Bulk modulus of YCu (CsCl type) as a function of share of Y replaced by Sc

The aim is to find the share of Y replaced by Sc for which YCu (CsCl type) has a bulk modulus of 72.8 GPa, to within 0.6 GPa. Calculations with PET-MAD-S 1.6, carried out in UPET, serve this purpose. Calculations can be performed only at the following settings: 0, 25, 50, 75 and 100 %.

A first calculation is carried out at 0 % and returns 70.2 GPa.

The search began at the edge of the range of settings, where the computed value proved too low. All remaining candidates lie on a single side, and among them 25 % is examined next, with a result of 72.7 GPa.

This agrees with the target within the tolerance, so no further calculation is required.